### A target band gap among crystals of space group C2/m

Calculations with LDA in VASP are used to find which of 11 crystals of space group C2/m has a band gap of 1.085 eV, within 0.100 eV. They are made for one candidate at a time. The geometry of each crystal comes from an earlier relaxation with r2SCAN, which is a different method from the one used here. The table below gives the mean atomic mass of each candidate, which is known beforehand.

```
candidate   mean atomic mass (u)
ScGaN2                     35.67
TiSi3O8                    21.68
TiTa4Mo                   144.60
YCN                        38.31
ZrSi3O8                    25.29
Si3Sn2                     64.33
Na2CO3                     17.66
NbW4Mo                    154.04
Ag2Mo3                    100.72
LuCN                       67.00
Na3In2CoO6                 37.79
```

Among crystals of space group C2/m, a higher mean atomic mass has mostly gone together with a smaller band gap in earlier results, and the search makes use of this. First we calculate Ag2Mo3, which gives 0.000 eV. The value falls short, so we pick Si3Sn2, whose mean atomic mass is lower at 64.33 u. It yields 0.177 eV. This is too low, so the next candidate should have a lower mean atomic mass: ScGaN2, with a mean atomic mass of 35.67 u. It gives 1.053 eV. Since the result is within the tolerance, the search has found its crystal.